At which share of Ba replaced by Sr does BaFeO3 (cubic perovskite) have a mean nearest-neighbour distance of 2.13 Å, within 0.01 Å? To find out, we run HSE06 calculations in the unnamed plane-wave code at several settings. Calculations are available only at 0, 33.3, 66.7 and 100 %, so the answer has to be chosen from among these settings.

Starting at 100 %, the result is 2.08 Å.

We started at one end of the available settings, and the value there is too low. Only the settings on the opposite side can help, so the next run uses 66.7 % and yields 2.09 Å.

Since the last step helped without reaching the target, we continue in the same direction to 33.3 %. The result is 2.11 Å.

We are closer but not yet there, so the next run goes further, to 0 %, and gives 2.13 Å.

With this result inside the tolerance, the search is finished.